For Si2Ge5C (P3m1), we want the strain along [11-20] under uniaxial stress that gives a uniaxial stress of 3.0 GPa within 0.4 GPa. Calculations with LDA in CP2K settle this. Runs are possible only at the following settings: -3, -1.5, +1.5 and +3 %.

Our first run is at +3 %. It yields 4.2 GPa. Because more stretching needs more tensile stress, a value that is too high calls for +1.5 % next. This run gives 2.1 GPa. The search stops without a setting that hits 3.0 GPa within the tolerance. The results for the neighbouring settings +1.5 % and +3 % bracket the target, and +1.5 % is the closer of the two, at 2.1 GPa. A linear estimate places the target at roughly +2.1 %.